The task is to find the strain along [110] under uniaxial stress at which MoB (I4_1/amd) has a mean nearest-neighbour distance of 2.0950 Å. A deviation of 0.0003 Å is allowed. Each run is a calculation with PET-MAD-S 1.6, done in UPET. The allowed settings are -1, 0, +1 and +2 %. We cannot run a calculation at any other setting.

The first setting is -1 %. The value there is 2.0807 Å. We have a value that is too low. It is known that stretching a crystal usually moves its atoms apart. This points to 0 % as the next setting. That run gives 2.0932 Å.

The direction was right. The step was too small. A run at +1 % gives 2.0942 Å. By a linear estimate, the target is reached at about +1.8 %. We take +2 %, the nearest setting. The run gives 2.0950 Å. This meets the target of 2.0950 Å within the tolerance. The search took four runs.